This search concerns CdHgTeS (Pmm2): which biaxial strain in the (001) plane brings its strain normal to the plane to −1.47 %, within 0.10 %? Each run is a calculation with PBE in VASP. Runs can be carried out at the following settings only: -1, -0.5, +0.5 and +1 %.

The search begins at −0.5 %, with a result of 0.72 %.
As a crystal that is stretched in a plane usually gets thinner across it, and the present result is too high, the setting +1 % lies on the appropriate side. Its run gives −1.45 %.
This value meets the tolerance, and no further runs are needed.